We ask at which biaxial strain in the (001) plane the volume per atom of YNiSb (half-Heusler) reaches 19.2 Å³, within 0.1 Å³. We answer this with LDA calculations in CP2K 2026.2. Calculations are available only at -3.6, -2.4, -1.2 and 0 %.

We start at -3.6 %. This gives 18.9 Å³. The result to date is too low. The next step follows from the fact that stretching a crystal usually gives it more volume. Setting -1.2 % gives 19.6 Å³. A straight line through the last two runs reaches the target near -2.6 %. The nearest available setting is -2.4 %. It gives 19.2 Å³. This agrees with the target within the tolerance, and the search ends.

The following table records each run in the sequence in which it was carried out.

```
strain (%)  volume per atom (Å³)
-3.6                        18.9
-1.2                        19.6
-2.4                        19.2
```